The task here is to find, among 15 crystals of space group P3m1, a crystal whose maximum zone-centre phonon frequency without LO shift is 730 cm⁻¹ within 30 cm⁻¹. Each candidate is calculated in turn with r2SCAN in the unnamed code.

For each candidate, the mean nearest-neighbour distance is already known from earlier calculations, and we list it below.

\begin{tabular}{lr}
\hline
candidate & mean nearest-neighbour distance (Å) \\
\hline
MgGeN2 & 1.872 \\
TiAlAg & 2.823 \\
Cd2TeS & 2.622 \\
Ga3BiP2 & 2.417 \\
GaInB2N4 & 1.678 \\
CdHgTeSe & 2.720 \\
Zn3PbS4 & 2.392 \\
InAg2Au & 2.906 \\
InAlSb2 & 2.728 \\
MgZnHgO3 & 1.994 \\
HfWCN & 2.213 \\
TaWSi & 2.538 \\
Ta3MoC2 & 2.164 \\
Ga3InSb2As2 & 2.565 \\
AlGaIn2Sb4 & 2.726 \\
\hline
\end{tabular}

We know from earlier results that, within crystals of space group P3m1, a larger mean nearest-neighbour distance usually comes with a lower maximum zone-centre phonon frequency without LO shift, and we let this guide the choice.

Starting with TiAlAg, we obtain a maximum zone-centre phonon frequency without LO shift of 297 cm⁻¹.

To raise the value, the next candidate is HfWCN, with a smaller mean nearest-neighbour distance, namely 2.213 Å. Its result is 713 cm⁻¹.

This value lies within the tolerance of the target, so this crystal is the one we were looking for.